### Worked solution: matching the density of BaSnO3 (cubic perovskite) by choice of biaxial strain in the (001) plane

Problem: at which biaxial strain in the (001) plane does the density of BaSnO3 (cubic perovskite) reach 7.151 g/cm³, within 0.007 g/cm³? I answer this with rigid-ion Morse calculations in LAMMPS. I can only carry out calculations at -0.5, 0, +0.5 and +1 % and at no other setting.

Starting at 0 %, I get 7.191 g/cm³.
With the value too high, I use the fact that stretching a crystal usually lowers its density and pick +0.5 % next. This gives 7.146 g/cm³.
I am now within the tolerance of the target and stop after two runs.
Interpolating between the runs, I would expect exactly 7.151 g/cm³ at about +0.444 %.